## Finding the biaxial strain in the (001) plane that gives AlIn2Sb3 (I-4m2) a chosen volume per atom

For AlIn2Sb3 (I-4m2), we look for the biaxial strain in the (001) plane at which the volume per atom equals 32.75 Å³ within 0.02 Å³. Each run uses PBEsol in VASP 6.6.1. The calculations cover only the settings -0.5, 0, +0.5 and +1 %.

A first calculation at -0.5 % returns 32.60 Å³.
So far the value is too low. Given that stretching a crystal usually gives it more volume, the search turns to +0.5 %, where the calculation yields 32.90 Å³.
A straight line through the two latest runs meets the target near 0.00 %. The closest setting on offer is 0 %. It returns 32.75 Å³.
At 0 % the result, 32.75 Å³, matches 32.75 Å³ within the tolerance. This ends the search.